We look for the share of Si replaced by Ge that brings the volume per atom of Si (diamond) to 21.8 Å³, with a tolerance of 0.2 Å³. The calculations use PBE as implemented in VASP. We can run calculations at 0, 12.5, 50, 87.5 and 100 %, and at no other settings.

The first run, at 87.5 %, gives 23.3 Å³.

The result lies above the target. To learn which way to go, we add a run at 12.5 %, which gives 20.8 Å³.

A straight line through the last two runs reaches the target at about 42 %. The nearest available setting is 50 %, which gives 21.9 Å³.

That is within the tolerance, so the search stops here.

The table below lists all of these runs in the order in which they were made.

| share replaced (%) | volume per atom (Å³) |
|---|---|
| 87.5 | 23.3 |
| 12.5 | 20.8 |
| 50 | 21.9 |